The question is which strain along [100] under uniaxial stress gives BaCaTi2O6 (Imm2) a volume per atom of 12.78 Å³, with a tolerance of 0.01 Å³. PBE calculations in VASP settle it. Only the settings -3, -2, -1 and 0 % are available for calculation, and no values in between can be run.

The search begins at 0 %, with a result of 12.88 Å³.
It is known that stretching a crystal usually gives it more volume. Because the current value is too high, the next run used -1 % and obtained 12.78 Å³.
Since the result is within the tolerance, the search ends.